We want the maximum zone-centre phonon frequency without LO shift of W2SeS3 (P3m1) at 434.17 cm⁻¹, within 0.50 cm⁻¹. Calculations with PBE+D3(BJ) in the unnamed plane-wave code tell us which biaxial strain in the (0001) plane achieves this. Runs are available at -1, -0.5, 0, +0.5 and +1 % and at no other setting, so the answer must be one of these.

We start with +0.5 % and obtain 427.96 cm⁻¹. That is too low, and one run does not show which way to go, so we try +1 %. It gives 425.46 cm⁻¹. The change goes the wrong way. On the other side, at −0.5 %, we find 432.81 cm⁻¹. The last two runs, joined by a straight line, put the target at about −0.78 %. We take −1 % as the nearest setting and find 435.13 cm⁻¹. We find no setting within the tolerance. The results for −1 % and −0.5 % enclose the target, 434.17 cm⁻¹, and −1 % lies closest at 435.13 cm⁻¹. Drawing a straight line between the two, we estimate the target at about −0.79 %.